The question is at which biaxial strain in the (001) plane the volume per atom of GaHO2 (Pmn2_1) reaches 7.84 Å³, within 0.02 Å³. Calculations with PBEsol in the unnamed plane-wave code answer it. Each run must use one of the settings -1, 0, +1 and +2 %.

The first run, at +2 %, gives 8.05 Å³. The result up to now is too high. The relevant fact is that stretching a crystal usually gives it more volume. This points toward 0 %. At 0 % the value is 7.84 Å³. This value counts as a match for the target of 7.84 Å³. The search ends here.